The aim is to find, among 11 films with (100) faces, one with a work function of 5.1 eV ± 0.1 eV. Candidates are calculated one by one with PBEsol in VASP. Earlier calculations give the mean nearest-neighbour distance for each candidate. These values are listed below.

\begin{tabular}{lrrr}
\hline
candidate & crystal structure & film & mean nearest-neighbour distance (Å) \\
\hline
MgSc2Ga2(100) & P4/mbm & 10.8 Å & 2.7242 \\
CaMnZn2(100) & P4/nmm & 8.1 Å & 2.4946 \\
TaWSi4(100) & Cmmm & 4.6 Å & 2.5543 \\
CoCu(100) & P4/nmm & 3.6 Å & 2.3570 \\
CoNi2Si6(100) & I4/mmm & 5.7 Å & 2.2992 \\
InSb(100) & Imm2 & 14.0 Å & 2.9935 \\
TiMoSi2(100) & Imm2 & 9.2 Å & 2.5125 \\
CaAg(100) & Cmcm & 8.1 Å & 2.9168 \\
PdPtSi(100) & C2/m & 13.1 Å & 2.4086 \\
AlWMo(100) & I4mm & 8.1 Å & 2.6110 \\
ZrCuSiAs(100) & P4/nmm & 7.3 Å & 2.4809 \\
\hline
\end{tabular}

For films with (100) faces, a larger mean nearest-neighbour distance mostly goes with a smaller work function. The choice of candidate follows this. First candidate: CaMnZn2(100). Result: 3.0 eV. Too low. Next is CoNi2Si6(100), whose mean nearest-neighbour distance is smaller at 2.2992 Å. The result is 5.0 eV. This is the crystal sought. The search ends after two runs.